This entry looks for the share of P replaced by As at which Cd2SiGeP4 (I-4) has a longitudinal speed of sound of 5.325 km/s, within 0.050 km/s. The runs use PET-OMAD-S in UPET 0.3.1. Runs are available only at 0, 25, 50, 75 and 100 %.

The first run, at 75 %, gives 4.556 km/s. The value is below the target. A second run at 100 % is needed to find the direction. It gives 4.325 km/s. The last change took the value further from the target. The next setting is 50 %, in the other direction. It gives 4.770 km/s.

The direction was right, the distance too short. A run at 0 % gives 5.343 km/s. That is within the allowed distance from 5.325 km/s. The search is complete. Interpolating between runs gives about 1.6 % for exactly 5.325 km/s.